Finding a crystal with a set density among crystals of space group Cmmm

There are 10 candidates, all crystals of space group Cmmm. The goal is a density of 5.86 g/cm³, with a tolerance of 0.30 g/cm³. Calculations use PBE in VASP 6.6.1, one crystal at a time. Each candidate's mean atomic mass is listed below. No calculation is needed for it.

| candidate | mean atomic mass (u) |
|---|---|
| I | 127 |
| Tl | 204 |
| In4PtSe | 122 |
| Zn3S4 | 46 |
| TaWC2 | 97 |
| Al5Ni | 32 |
| Al3BN2 | 20 |
| TaW | 182 |
| In3PN2 | 67 |
| OsH4 | 39 |

Among crystals of space group Cmmm, a higher mean atomic mass mostly goes with a higher density. Earlier results show this. The choice of candidate follows it.

The search starts with TaWC2. The result is 11.33 g/cm³. The result is too high. Next is Al3BN2, with a lower mean atomic mass (20 u). It gives 3.00 g/cm³. A straight line through the last two results puts the target at a mean atomic mass of about 46 u. Of the remaining candidates, Zn3S4 comes nearest, at 46 u. It gives 3.39 g/cm³. The result is too low. Next is In3PN2, with a higher mean atomic mass (67 u). It gives 5.94 g/cm³. This is the crystal that was looked for. The search took four runs.